Goal: a volume per atom of 11.17 Å³, within 0.60 Å³, among 11 crystals of space group Pmn2_1. The volume per atom comes from PET-OMat-S calculations in UPET, one candidate at a time.

The following table gives the known mean atomic mass for every candidate.

<table>
<tr><th>candidate</th><th>mean atomic mass (u)</th></tr>
<tr><td>CdHgS2</td><td>94.28</td></tr>
<tr><td>Zn2SeS</td><td>60.45</td></tr>
<tr><td>Ni2SiGe</td><td>54.53</td></tr>
<tr><td>TiPtSiGe</td><td>85.92</td></tr>
<tr><td>TiNiSi2</td><td>40.68</td></tr>
<tr><td>MnCoP2</td><td>43.95</td></tr>
<tr><td>AlGaInSbAs2</td><td>80.52</td></tr>
<tr><td>Hf2GaSi</td><td>113.70</td></tr>
<tr><td>HfTiNi2Sn2</td><td>96.86</td></tr>
<tr><td>Li3VO4</td><td>16.97</td></tr>
<tr><td>Cr2AsP</td><td>52.47</td></tr>
</table>

The choice is guided by earlier results for crystals of space group Pmn2_1. In these, crystals with a higher mean atomic mass mostly also have a larger volume per atom.

1. I start with Ni2SiGe, which gives 12.87 Å³.
2. Too high, so I pick TiNiSi2, whose mean atomic mass is lower at 40.68 u. Its result is 13.07 Å³.
3. The result for TiNiSi2 moved away from the target, against the rule of thumb, so mean atomic mass is not all that matters. The search continues. Since the value is too high, a lower mean atomic mass is needed. Li3VO4 has 16.97 u and gives 10.95 Å³.

The search is complete after three runs, since this crystal is the one that was looked for.